The aim of this search is to find which of 10 crystals of space group P-6m2 has an elastic constant C12 of 59 GPa, within 3 GPa. The elastic constant C12 is calculated with PBEsol in GPAW 26.7.0 for one candidate at a time. The mean nearest-neighbour distance of each candidate, known from earlier calculations, is listed in the table below.

<table>
<tr><th>candidate</th><th>mean nearest-neighbour distance (Å)</th></tr>
<tr><td>Al2NiCu</td><td>2.481</td></tr>
<tr><td>Ba2AuPtAs2</td><td>2.827</td></tr>
<tr><td>Y4As2S3</td><td>2.715</td></tr>
<tr><td>NaSn2AsBr2</td><td>2.933</td></tr>
<tr><td>CsSr2AsI2</td><td>3.348</td></tr>
<tr><td>KSr2AsI2</td><td>3.278</td></tr>
<tr><td>SrCaO2</td><td>2.455</td></tr>
<tr><td>TiMoSi2</td><td>2.571</td></tr>
<tr><td>RbSr2AsI2</td><td>3.320</td></tr>
<tr><td>SrLiAs</td><td>2.788</td></tr>
</table>

Earlier results for crystals of space group P-6m2 indicate that a larger mean nearest-neighbour distance mostly goes together with a lower elastic constant C12. The choice of candidates was based on this.

The first calculation is made for RbSr2AsI2 and gives 18 GPa. This is too low, so a crystal with a smaller mean nearest-neighbour distance is tried next: NaSn2AsBr2, whose mean nearest-neighbour distance is 2.933 Å. It gives 21 GPa. Since the result lies below the target, the next candidate should have a smaller mean nearest-neighbour distance. This is TiMoSi2, with 2.571 Å, and its calculation gives 109 GPa. A linear estimate from the two most recent results places the target near a mean nearest-neighbour distance of 2.777 Å. Among the crystals left, SrLiAs, with 2.788 Å, is closest and yields 24 GPa. A straight line through the last two results puts the target at a mean nearest-neighbour distance of about 2.699 Å. Of the remaining candidates, Y4As2S3 comes nearest, with 2.715 Å, and it gives 61 GPa. With this result the search is complete: this crystal is the one that was looked for, and it took five runs to find it.